For MoSeS (Cm), which biaxial strain in the (100) plane gives a mean nearest-neighbour distance of 2.4511 Å, within 0.0005 Å? Each run is a SevenNet-l3i5+D3(BJ) calculation in SevenNet. The set of possible settings is fixed. It consists of 0, +0.5, +1 and +1.5 %.

The search begins at +1.5 %, with a result of 2.4576 Å.

Because stretching a crystal usually moves its atoms apart and the current value is too high, the next setting to try is +0.5 %. This yields 2.4513 Å. The tolerance is met. The search stops here.